We looked among 16 arsenic-doped crystals for one whose change in volume per atom came to 5.66 %, within 0.30 %, calculating one candidate after another with r2SCAN in the unnamed code. Earlier calculations had already given the distance to the site's neighbours of each candidate, as listed below.

| candidate | crystal structure | defect | mean distance to neighbours (Å) |
|---|---|---|---|
| MgCu2SiS4 | Pmn2_1 | As-doped, cell of 32 atoms | 2.3745 |
| LaIrGe3 | I4mm | As-doped, cell of 25 atoms | 2.4070 |
| NaFeO2 | R-3m | As-doped, cell of 28 atoms | 2.3256 |
| Si11Pb | P3m1 | As-doped, cell of 48 atoms | 2.4560 |
| NbReSi | P-62m | As-doped, cell of 27 atoms | 2.5761 |
| W2MoSi6 | C2/m | As-doped, cell of 45 atoms | 2.6477 |
| Ti3CN2 | C2/m | As-doped, cell of 36 atoms | 2.3581 |
| ZnAg2SiS4 | Pc | As-doped, cell of 32 atoms | 2.4679 |
| Ru | hcp | As-doped, cell of 36 atoms | 2.7105 |
| La5Sb3 | P6_3/mcm | As-doped, cell of 32 atoms | 3.4765 |
| AlGaBi2 | Cm | As-doped, cell of 24 atoms | 2.5357 |
| Ge3C | R3m | As-doped, cell of 48 atoms | 2.4204 |
| CN | Pnnm | As-doped, cell of 32 atoms | 1.8104 |
| AlGa3InBP6 | P1 | As-doped, cell of 48 atoms | 2.4380 |
| PbSbS2Br | C2/m | As-doped, cell of 30 atoms | 2.8413 |
| SrCu2S2 | I4/mmm | As-doped, cell of 25 atoms | 2.4088 |

The choice of candidates drew on a pattern seen earlier in arsenic-doped crystals: where the distance to the site's neighbours was larger, the change in volume per atom was mostly smaller.

As-doped LaIrGe3 was calculated first. Its change in volume per atom came to 0.28 %. That was too low, so the next candidate had a smaller distance to the site's neighbours: As-doped CN, with 1.8104 Å. It gave 8.36 %. Too high, and the search moved to a larger distance to the site's neighbours, choosing As-doped NaFeO2 (2.3256 Å), which gave 5.46 %. That was close enough to 5.66 %, so this crystal was the one the search had been looking for. It took three runs.